Setting the lattice parameter b of Ba2SrO3 (Cmcm) by adjusting the pressure

The aim is to find the pressure giving Ba2SrO3 (Cmcm) a lattice parameter b of 6.15 Å, accurate to 0.01 Å. Each run is an LDA calculation in SIESTA 5.4.2. The runs are restricted to 0, 1.5, 3, 4.5 and 6 GPa. No other settings can be used.

At 0 GPa, the first value obtained is 6.29 Å. The value so far is too high. Since pressure usually shortens the lattice parameters, the next run moves to 3 GPa, which gives 6.21 Å.

That was a move in the right direction, though not far enough, so we go on to 4.5 GPa, which gives 6.18 Å. A straight line through the last two runs reaches the target at about 6.0 GPa. The nearest available setting is 6 GPa, which gives 6.15 Å. That is close enough to the target of 6.15 Å, and the search stops after four runs.